This report follows a search among 10 crystals of three elements. The target is a band gap of 3.39 eV within 0.10 eV, and we calculate each candidate with HSE06@PBE in GPAW. A relaxation with PBEsol provides the crystal structures for these calculations.

Each candidate comes with a known mean atomic mass, listed below.

```
candidate  structure  mean atomic mass (u)
Rb4GeS4        P-43m                    60
KNaTe           Pnma                    63
Mg4ZnO5         I4/m                    24
SiSeS             P1                    46
MgSiAs2       Pna2_1                    51
CsRbCl2       P4/mmm                    72
Ca3SeS2        P-6m2                    44
In2AsP           R3m                    84
SrSnF4          R-3m                    47
ZnCd2Te3        Imm2                   112
```

The choice follows a trend from earlier results for crystals of three elements: where the mean atomic mass is higher, the band gap is mostly smaller. For SiSeS, the first candidate, we get 3.50 eV. The result is too high, so we move to a crystal with a higher mean atomic mass: SrSnF4, with 47 u. It gives 4.60 eV. This time the rule of thumb fails: SrSnF4 moves the result away from the target. We keep in mind that mean atomic mass is not all that counts and go on. To bring the value down, we take KNaTe, a crystal with a higher mean atomic mass of 63 u. The result is 2.85 eV. By linear estimate from the last two results, the target lies near a mean atomic mass of 58 u. The closest remaining candidate, Rb4GeS4 at 60 u, gives 3.36 eV. This crystal is the one the search looks for, so it ends here.